We ask which of 11 films that contain selenium has an ionisation energy of 5.103 eV, within 0.040 eV. We compute the ionisation energy for one candidate at a time with PBEsol in GPAW 26.7.0. The table gives the mean nearest-neighbour distance of the candidates, taken from earlier calculations.

```json
[
  {"candidate": "MnHgTeSe(11-20)", "crystal structure": "P3m1", "film": "6.6 Å", "mean nearest-neighbour distance (Å)": 2.54},
  {"candidate": "BaTiAg2Se4(010)", "crystal structure": "I222", "film": "11.2 Å", "mean nearest-neighbour distance (Å)": 2.54},
  {"candidate": "Zn2CdSeS2(100)", "crystal structure": "I-4m2", "film": "5.9 Å", "mean nearest-neighbour distance (Å)": 2.35},
  {"candidate": "BaSeS(010)", "crystal structure": "Cc", "film": "4.8 Å", "mean nearest-neighbour distance (Å)": 2.50},
  {"candidate": "CdPbSe2(11-20)", "crystal structure": "R-3m", "film": "4.2 Å", "mean nearest-neighbour distance (Å)": 2.65},
  {"candidate": "LiAsSe2(010)", "crystal structure": "Cc", "film": "13.5 Å", "mean nearest-neighbour distance (Å)": 2.45},
  {"candidate": "Pb3SeS2(10-10)", "crystal structure": "P-3m1", "film": "7.3 Å", "mean nearest-neighbour distance (Å)": 2.73},
  {"candidate": "Zn2BeSeS2(010)", "crystal structure": "Imm2", "film": "22.2 Å", "mean nearest-neighbour distance (Å)": 2.19},
  {"candidate": "Sn3Te2Se(10-10)", "crystal structure": "P-3m1", "film": "15.1 Å", "mean nearest-neighbour distance (Å)": 2.94},
  {"candidate": "CdPbTeSe(11-20)", "crystal structure": "P3m1", "film": "9.2 Å", "mean nearest-neighbour distance (Å)": 2.70},
  {"candidate": "LuAgSe2(001)", "crystal structure": "P2_12_12_1", "film": "13.4 Å", "mean nearest-neighbour distance (Å)": 2.62}
]
```

In earlier results for films that contain selenium, a larger mean nearest-neighbour distance usually accompanies a lower ionisation energy. Candidates are chosen with this in mind.

We compute Sn3Te2Se(10-10) first and obtain 4.282 eV.

This falls short of the target. The next candidate has a smaller mean nearest-neighbour distance. We choose LuAgSe2(001), with 2.62 Å, which yields 5.809 eV.

Fitting a straight line to the last two results gives a mean nearest-neighbour distance of about 2.77 Å. Of the candidates left, Pb3SeS2(10-10) lies closest with 2.73 Å. The calculation returns 5.124 eV.

The search is complete after three runs, as this crystal meets the target within the tolerance.